# Tuning the mean nearest-neighbour distance of Co3O4 (Fd-3m) by pressure

The question is which pressure gives Co3O4 (Fd-3m) a mean nearest-neighbour distance of 1.9241 Å, within 0.0007 Å. It was answered by calculations with PBE in Quantum ESPRESSO 7.5. Calculations are available only at the following settings: 0, 1.5, 3 and 4.5 GPa.

The first run, at 0 GPa, gives 1.9285 Å. The value so far is too high. Since pressure usually brings the atoms closer together, the next setting to try is 3 GPa, which gives 1.9206 Å. A straight line through the last two runs reaches the target at about 1.7 GPa. The nearest available setting is 1.5 GPa, which gives 1.9245 Å. This is within the tolerance of the target, so the search stops here after three runs.